The mean nearest-neighbour distance of Sc2GeO5 (C2/c) is to be brought to 1.8547 Å, within 0.0020 Å, by a suitable choice of share of Sc replaced by Ga. The calculations use PBEsol in the unnamed code. Only the settings 0, 33.3, 41.7 and 100 % are available for runs.

Starting at 100 %, the calculation gives 1.8288 Å. A result below the target from the first run, made at an extreme setting, leaves only one side of the range to explore. The search therefore moves to 33.3 %, where the value is 1.8558 Å. This is close enough to the target to fall within the tolerance, and the search finishes with two runs.